**Finding a chosen elastic constant C11 in one of the crystals that contain aluminium**

Candidates: 14 crystals that contain aluminium. Wanted: an elastic constant C11 of 68.8 GPa, tolerance 9.0 GPa. The elastic constant C11 is computed candidate by candidate with PET-OMAD-S in UPET 0.3.1.

The following table gives the formation energy of each candidate. All values come from earlier calculations.

| candidate | structure | formation energy (eV/atom) |
|---|---|---|
| Ga3AlN4 | P3m1 | -0.8283 |
| AlRu | NiAs type | -0.3599 |
| MgAlAg2 | Heusler | -0.1981 |
| AlGa3Bi4 | R3m | 0.0719 |
| Al4InSb5 | R3m | -0.1006 |
| Al3InP4 | I-42m | -0.4740 |
| YAl2GaN4 | I4/mmm | -0.9398 |
| Al3GaSb4 | P-43m | -0.1169 |
| LiAlS2 | R3m | -1.1455 |
| GaAlSb2 | P3m1 | -0.1153 |
| AlPt | P2_13 | -1.0419 |
| Al3Cu3Ir2 | P3m1 | -0.3417 |
| LuAlP2 | P3m1 | -0.6560 |
| AlGa2In2N5 | I-4m2 | -0.4991 |

The search relies on earlier results for crystals that contain aluminium. In these, the elastic constant C11 is mostly lower where the formation energy is higher. Starting candidate: AlRu, with 232.3 GPa. Too high. So the next pick has a higher formation energy. AlGa3Bi4, with 0.0719 eV/atom, gives 67.0 GPa. This crystal fits. The search is complete after two runs.